# Searching crystals of three elements for a target effective electron mass

Among 13 crystals of three elements, we seek one with an effective electron mass of 0.08 mₑ, allowing a deviation of 0.02 mₑ. Each candidate is calculated separately with HSE06, using VASP 6.6.1.

The table below shows the band gap of every candidate, as known from earlier calculations.

```
candidate         structure  band gap (eV)
TiNiGe         half-Heusler           0.86
KTaO3      cubic perovskite           3.51
KGaS2                 I-42d           3.77
Mg2PN3               Cmc2_1           5.13
MgZn2P2               P-3m1           1.17
NaInS2                I-42d           3.12
ZnIn2S4               P-42m           2.58
MgGeN2                 R-3m           1.33
HfZnN2                 R-3m           2.63
SrSnO3                 Imma           3.49
AlBN2                   R3m           4.47
Ca3SnSe4              Pm-3m           0.38
ZnPbP2                I-42d           0.57
```

Earlier results for crystals of three elements show that those with a larger band gap mostly have a larger effective electron mass, and this guided the choice of candidates.

1. A first calculation, for SrSnO3, returns 0.31 mₑ.
2. The result is too high. A crystal with a smaller band gap is chosen next, namely MgGeN2, with 1.33 eV, and the calculation gives 0.22 mₑ.
3. Being above the target, this calls for a smaller band gap. The next candidate is therefore Ca3SnSe4, whose band gap of 0.38 eV leads to 0.07 mₑ.

This crystal is the one that was looked for, and the search stopped here.